The task is to find, among 14 crystals that contain germanium, a crystal with a formation energy of -2.70 eV/atom, within 0.08 eV/atom. Candidates are calculated one after another with PBEsol in VASP. Earlier calculations give the volume per atom for each candidate, as shown below.

```
candidate      structure  volume per atom (Å³)
W3MoSi7Ge           Pmm2                 13.55
LiGePO4              I-4                 13.48
CaCd3Ge           P4/nmm                 23.34
Ge2SnN4               Pm                 13.58
Ge2SnPb               Pm                 29.75
Mn3CdGe2          P6/mmm                 15.79
InAuGe      half-Heusler                 21.79
NaGe2          CdI2 type                 23.20
WGeO5               Pmma                 12.15
Mg4SiGeO8          F-43m                  9.74
MgGeN2             P-6m2                 10.99
MgGeP2            Pna2_1                 22.00
ZrHfCo4Ge4          Cmmm                 14.09
HfTiSiGe            Pmmm                 16.29
```

Among crystals that contain germanium, a larger volume per atom has mostly been found together with a higher formation energy in earlier results. The search makes use of this.

1. For LiGePO4, taken first, the result is -1.96 eV/atom.
2. The value is above the target, which points to a smaller volume per atom. Accordingly, Mg4SiGeO8 (volume per atom 9.74 Å³) is calculated and gives -2.66 eV/atom.

This crystal is therefore the one that was sought, and the search ends here.